The aim is to find, among 13 crystals of space group P-43m, a crystal whose static permittivity is 9.3 within 0.3. Each candidate is calculated in turn with PBEsol in Quantum ESPRESSO 7.5.

The following values of minimum direct gap for the candidates come from earlier calculations.

| candidate | minimum direct gap (eV) |
|---|---|
| TaCu3Te4 | 1.486 |
| TaCu3S4 | 2.279 |
| Cs4TiSe4 | 2.182 |
| Na3LiCl4 | 4.935 |
| Na3LiBr4 | 4.207 |
| NbAg3Se4 | 1.774 |
| Be4SeS3 | 2.433 |
| Mg3HgSe4 | 1.308 |
| VCu3S4 | 1.416 |
| Mg3PbSe4 | 1.789 |
| Na3NbS4 | 3.031 |
| AlGa3P4 | 1.517 |
| Na3LiI4 | 3.791 |

Among crystals of space group P-43m, a larger minimum direct gap mostly goes with a lower static permittivity, according to earlier results. The choice of candidate follows this.

1. The first candidate is Na3NbS4, and its static permittivity comes out as 3.2.
2. Since the value is too low, Mg3HgSe4 follows, with its smaller minimum direct gap of 1.308 eV. The result is 10.1.
3. By a straight line through the last two results, the target lies at a minimum direct gap of roughly 1.508 eV. Next is AlGa3P4 (1.517 eV), with a result of 12.1.
4. Against expectation, the value for AlGa3P4 moves off target. Other factors besides minimum direct gap play a part, and the search goes on. Since the value is too high, Be4SeS3 follows, with its larger minimum direct gap of 2.433 eV. The result is 7.4.
5. Linear estimate from the last two results: a minimum direct gap of about 2.063 eV. The closest remaining candidate is Cs4TiSe4, at 2.182 eV, giving 8.2.
6. A straight line through the last two results puts the target at a minimum direct gap of about 1.837 eV. Of those left, Mg3PbSe4 comes nearest (1.789 eV), and it gives 9.2.

This crystal is the one that was looked for, so the search ends here.